### Finding the pressure that gives BiSbTe2Se (R3m) a prescribed maximum zone-centre phonon frequency without LO shift

For BiSbTe2Se (R3m), the maximum zone-centre phonon frequency without LO shift depends on the pressure. The aim is to find the setting that gives 178.04 cm⁻¹ within a tolerance of 0.60 cm⁻¹, and PET-MAD-S 1.6+D3(BJ) calculations in UPET are used for this. The settings at which a calculation may be performed are restricted to 0, 1.5, 3 and 6 GPa.

First, the calculation is carried out at 0 GPa. The result is 175.20 cm⁻¹. The value from the first run, made at a limiting setting, is too low. The search is thus confined to one side, and 3 GPa is tried next, giving 181.24 cm⁻¹. A straight line through the last two runs reaches the target at about 1.4 GPa. The nearest available setting is 1.5 GPa, which gives 178.09 cm⁻¹. The result agrees with the target within the tolerance, so the search is stopped after three runs.